We look for the pressure that gives BP (wurtzite) a lattice parameter c of 5.177 Å, to within 0.004 Å, using LDA in Quantum ESPRESSO 7.5. We can run the calculations only at 0, 2.5, 5, 7.5 and 10 GPa.

At 0 GPa the calculation returns 5.244 Å. The value so far is too high. Since pressure usually shortens the lattice parameters, the next run moves to 5 GPa, which gives 5.199 Å. Drawing a straight line through the last two points puts the target near 7.4 GPa. At 7.5 GPa, the nearest option, we obtain 5.177 Å. This meets the target of 5.177 Å, so no further runs are needed.